For NaLiS2 (P3m1), we seek the biaxial strain in the (0001) plane at which the minimum direct gap comes to 2.332 eV within 0.004 eV, using HSE06@PBE calculations in GPAW. Structural relaxation preceded these calculations and used PBEsol. Calculations are available only at 0, +0.5, +1 and +1.5 %, so the answer must be chosen from these settings.

The search begins at 0 % with a value of 2.276 eV. A value below the target at the extreme first setting leaves only the settings on one side. Of these, +1 % comes next and yields 2.334 eV. This agrees with the target of 2.332 eV within the tolerance, so the search ends after two runs. An interpolation between runs gives about +0.966 % as the setting for exactly 2.332 eV.